**Solving for pressure at a prescribed lattice parameter c of CuAg2Sn (P3m1)**

Target: a lattice parameter c of 26.18 Å within 0.02 Å for CuAg2Sn (P3m1). Variable: pressure. Calculations: PBEsol, VASP. Runs can be made only at 0, 2, 4, 6 and 8 GPa.

First result, at 4 GPa, is 26.30 Å. The value so far is too high. Since pressure usually shortens the lattice parameters, the next setting is 8 GPa, on the side this indicates. It gives 26.13 Å. The last two runs, joined by a straight line, put the target near 6.8 GPa. Run at 6 GPa, the closest available: 26.21 Å. Search ended without a match. Adjacent settings 6 GPa and 8 GPa bracket 26.18 Å, yet neither is within the tolerance. The nearer result is that of 6 GPa, 26.21 Å. By linear interpolation, the target would be reached at about 6.8 GPa.